Target: an electron affinity of 5.0 eV ± 0.2 eV, sought among 15 films that contain oxygen. Each candidate is a separate SCAN calculation in VASP. Before these calculations, all geometries had been optimised using PBEsol.

Earlier calculations give the following values of band gap for the candidates:

```
candidate         crystal structure                     film  band gap (eV)
LuVO4(001)                   I4_1/a                   11.0 Å          2.850
Al3GaO6(0001)                     –   9 Å, Ga at the surface          4.513
Na2SO4(001)                    Fddd                   15.4 Å          5.574
MgO(001)                  rock salt                   12.6 Å          4.262
GeO2(001)                    rutile                    8.7 Å          1.066
Na2ZnGeO4(110)               C222_1                   10.9 Å          3.178
SiGeSn2O8(100)                 Cmm2                    9.6 Å          1.269
MgWO4(110)                 I4_1/amd                    7.1 Å          4.200
MgZnO2(100)                  Pmn2_1                    9.8 Å          2.559
Ga2CuAgO4(11-20)              P-6m2                    6.0 Å          0.727
TiO2(10-11)                  P3_121                    7.8 Å          3.813
Cd2SnO4(010)                      –  10 Å, Cd at the surface          1.057
Zn2Te3O8(001)                  C2/c                    5.8 Å          3.680
YNbO4(001)                     P2/c                    7.9 Å          3.972
Ta2O5(010)                     Cmmm                    6.5 Å          2.310
```

Among films that contain oxygen, a larger band gap has mostly gone with a smaller electron affinity in earlier results. The search used this as a guide.

1. Starting with Na2SO4(001), the calculated electron affinity is 1.8 eV.
2. The value is below the target, so MgZnO2(100) is chosen for its smaller band gap of 2.559 eV. Its result is 3.4 eV.
3. As the result falls short of the target, the next candidate has a smaller band gap. Cd2SnO4(010) (1.057 eV) yields 5.1 eV.

This crystal meets the target within the tolerance, and the search finished after three runs.